The task is to find the biaxial strain in the (0001) plane at which the minimum direct gap of AlIn3O6 (R3) reaches 1.989 eV, within 0.008 eV, using PBEsol calculations in the unnamed code. Only the settings -3.6, -2.4, -1.2 and 0 % were available for the runs.

At 0 %, the first run yields 1.850 eV. A value below the target came from the very first run, which used an extreme setting. Only the settings on the opposite side are left, and -1.2 % is tried next, giving 1.930 eV. According to a straight line through the two latest runs, the target should be met near -2.1 %. The nearest setting, -2.4 %, gives 1.984 eV. With this value inside the tolerance, the search stops after three runs.

All runs described above are listed below in the order in which they were made.

```
strain (%)  minimum direct gap (eV)
0                             1.850
-1.2                          1.930
-2.4                          1.984
```